Our question is which of 9 crystals of space group Imm2 has a minimum direct gap equal to 2.89 eV, within a tolerance of 0.06 eV. We answer it by calculating one candidate at a time, with LDA in VASP. The crystal structures used here had previously been relaxed with r2SCAN. To guide the search we use the mean atomic mass, which is known for each candidate and shown in the following table.

| candidate | mean atomic mass (u) |
|---|---|
| Mg2Zn2CdSe5 | 68.7 |
| Mg2Zn2CdTe5 | 93.0 |
| Ga5AsP3N | 53.0 |
| Mg2Zn2CdS5 | 45.2 |
| GaInCu2O4 | 47.0 |
| CsRbPdIBr5 | 94.6 |
| Al5Sb3As2 | 65.0 |
| SiGe5 | 65.2 |
| HfSi2SnO8 | 40.1 |

For crystals of space group Imm2, earlier results suggest a simple rule: where the mean atomic mass is higher, the minimum direct gap is mostly smaller. We let this rule guide the search. The first candidate is GaInCu2O4, with a calculated minimum direct gap of 0.66 eV. Since the value is too low, the next candidate should have a lower mean atomic mass. We take HfSi2SnO8 (40.1 u) and find 2.92 eV. Its value matches the target of 2.89 eV within the tolerance, so this crystal is the one we sought.